# A crystal with the chosen band gap among crystals that contain beryllium

Among 11 crystals that contain beryllium, which one reaches a band gap of 2.0 eV, to within 0.2 eV? Candidates are calculated one by one with HSEsol in VASP. All structures had first been relaxed using PBEsol.

The following table gives the known mean atomic mass for every candidate.

| candidate | structure | mean atomic mass (u) |
|---|---|---|
| BeO | wurtzite | 12.5 |
| La2Be3P4 | P-6m2 | 47.6 |
| La2YScBe4O10 | P1 | 33.8 |
| Be4SeS3 | P-43m | 26.4 |
| NaBeAs | P6_3/mmc | 35.6 |
| BeH2 | rutile | 3.7 |
| BeHgS2 | P-4m2 | 68.4 |
| BeSe | zinc blende | 44.0 |
| La2Be3Sb4 | P-6m2 | 88.0 |
| BePb2SeS2 | P3m1 | 94.4 |
| BeCdSeS | P3m1 | 58.1 |

For crystals that contain beryllium, earlier results suggest that a higher mean atomic mass mostly goes with a smaller band gap, and the choice of candidates follows this. La2Be3P4 is calculated first and gives 0.0 eV. That is too low, so the next candidate should have a lower mean atomic mass: Be4SeS3, with 26.4 u. It gives 3.4 eV. The last two results, on a straight line, call for a mean atomic mass near 35.1 u. NaBeAs comes closest with 35.6 u and gives 2.0 eV. This is the crystal that was looked for, so the search ends here.